We have 13 crystals that contain tin and want one whose volume per atom is 23.9 Å³, give or take 0.5 Å³. The volume per atom is calculated with VASP 6.6.1 at the PBE level, one crystal at a time. The table below lists the mean atomic mass of each candidate, which is already known.

| candidate | mean atomic mass (u) |
|---|---|
| CdSn2O3 (Cm) | 66.3 |
| CoNiSn4 (P4/nmm) | 98.7 |
| MgScGaSnN4 (Pm) | 39.2 |
| SnPbSeO2 (P4/mmm) | 87.4 |
| LaSnPb2 (P4/mmm) | 168.0 |
| LuAuSn (P6_3mc) | 163.5 |
| Li6AlSn5 (P3m1) | 55.2 |
| GeSn2C3N8 (Pm) | 32.7 |
| Ge2SnSe3 (P-3m1) | 83.5 |
| CdSnO2 (P2_1/m) | 65.8 |
| SiGe5Sn2 (P3m1) | 78.6 |
| Si3Sn (P3m1) | 50.7 |
| Ce3SnO8 (P4/mmm) | 55.6 |

Among crystals that contain tin, a higher mean atomic mass has mostly gone with a larger volume per atom in earlier results, and this helps us decide what to try next.

Our first calculation is for Li6AlSn5, and it gives 20.5 Å³.

Too low. Following the rule of thumb, we move to a higher mean atomic mass and try Ge2SnSe3 (83.5 u), which gives 24.3 Å³.

This is close enough, so this crystal is our answer after two runs.